Search over 8 crystals with the wurtzite structure for a band gap of 2.0 eV, within 0.1 eV. Method: revTPSS. Program: VASP. One candidate per run. Before these calculations, all structures had been relaxed with r2SCAN. The mean atomic mass of each candidate is already known:

| candidate | mean atomic mass (u) |
|---|---|
| CdTe | 120 |
| HgSe | 140 |
| InSb | 118 |
| MgSe | 52 |
| NbN | 53 |
| HgTe | 164 |
| GeC | 42 |
| AlP | 29 |

For crystals with the wurtzite structure, earlier results indicate that the band gap is mostly smaller where the mean atomic mass is higher. The search uses this to decide which candidate to try.

Run 1 is HgSe. Its band gap comes out as 0.0 eV. Too low. Next is a crystal with a lower mean atomic mass, NbN at 53 u. Result: 0.0 eV. Below the target. A lower mean atomic mass is needed, so AlP comes next, with 29 u. Its result is 2.0 eV. This is the crystal searched for. The search ends.